The aim is to identify, from 8 crystals of space group P-43m, a crystal whose formation energy equals -1.74 eV/atom with a tolerance of 0.05 eV/atom. Candidates are calculated one after another with SCAN in GPAW 26.7.0.

The candidates are listed below together with their mean nearest-neighbour distance, as obtained in earlier calculations.

\begin{tabular}{lr}
\hline
candidate & mean nearest-neighbour distance (Å) \\
\hline
AlGa3P4 & 2.366 \\
Ge5C3 & 2.087 \\
Zn4SeS3 & 2.345 \\
Li4Zn4AsP3 & 2.479 \\
Ca4GeBr4 & 2.930 \\
AlB3P4 & 2.055 \\
Ba4GeBr4 & 3.241 \\
Li4Zn4As3P & 2.507 \\
\hline
\end{tabular}

The choice of candidates is guided by the observation, from earlier results for crystals of space group P-43m, that a larger mean nearest-neighbour distance tends to coincide with a lower formation energy.

1. AlB3P4 is calculated first and gives -0.29 eV/atom.
2. Since the result lies above the target, the next candidate should have a larger mean nearest-neighbour distance. The choice is Ca4GeBr4 (2.930 Å), giving -1.58 eV/atom.
3. As this exceeds the target, a crystal with a larger mean nearest-neighbour distance is chosen next: Ba4GeBr4, with 3.241 Å, which gives -1.76 eV/atom.

As this matches the target within the tolerance, the crystal sought has been found and the search terminates.